The question addressed here is what biaxial strain in the (001) plane gives KF (rock salt) a band gap of 6.228 eV, within 0.010 eV. It is answered by a sequence of PBEsol+D3(BJ) calculations in SIESTA. Calculations are available only at the following settings: 0, +0.8, +1.6 and +2.4 %.

The search begins at 0 %, where the result is 6.391 eV.

At the extreme setting used first, the value was too high. This leaves only the settings on one side to be tried. The run at +1.6 % gives 6.222 eV. This is close enough to the target of 6.228 eV to satisfy the tolerance. The search therefore ends, having required two runs.